The aim was to find which of 12 crystals that contain nickel had a Debye temperature of 350 K, within 10 K. The Debye temperature was calculated for one candidate at a time with MACE-MPA-0 in MACE 0.3.16.

The mean atomic mass of each candidate was already known and is listed below.

```
candidate	structure	mean atomic mass (u)
Ni3RuSi8	Cmmm	41.82
MnNi	CsCl type	56.82
AlInNi2	P4/mmm	64.80
NiBi2	P31m	158.88
Ni3Au2Sb2	Cm	116.22
Fe2CoNi	Pmmm	57.33
MnCo3Ni3Pt	P-4m2	75.36
MnCoNi5Pd	Pmm2	64.22
InCoNi	P3m1	77.48
Ni2SnBi	P-6m2	111.27
NiPbBi2O6	R3	77.98
ZrHfCo3NiSi4	P2	61.75
```

The choice was guided by earlier results for crystals that contain nickel, in which a higher mean atomic mass mostly went with a lower Debye temperature. The search began with NiBi2, which gave 132 K. The value was below the target. A lower mean atomic mass was needed, and NiPbBi2O6, at 77.98 u, gave 284 K. By a straight line through the last two points, the target lay at a mean atomic mass of about 42.85 u. Among the remaining candidates Ni3RuSi8 was nearest (41.82 u) and gave 378 K. From the last two results, a linear estimate placed the target near a mean atomic mass of 52.59 u. The candidate closest to this, MnNi with 56.82 u, gave 430 K. Against the rule of thumb, MnNi took the result further from the target. The mean atomic mass was clearly not the only factor, and the search continued. Since the value exceeded the target, InCoNi, with its higher mean atomic mass of 77.48 u, was taken next, giving 267 K. Drawing a straight line through the last two results gave a mean atomic mass of about 66.96 u. AlInNi2, at 64.80 u, was closest among those left and gave 344 K. This was the crystal that was sought, and the search stopped after six runs.